The task in this entry is to find the biaxial strain in the (11-20) plane at which the volume per atom of Sr4CdHgGe2 (R-3m) comes to 27.50 Å³, with a tolerance of 0.06 Å³. I use PBEsol in VASP. Only the settings -3, -2, -1 and 0 % are open to calculation.

I start at 0 % and obtain 28.79 Å³. I next try −1 %, because the current value is too high and stretching a crystal usually gives it more volume. The run gives 28.37 Å³. Drawing a straight line through the two latest results, I expect the target at roughly −3.1 %. The nearest setting I can use is −3 %. It gives 27.51 Å³. The result falls inside the tolerance, and I stop the search at this point.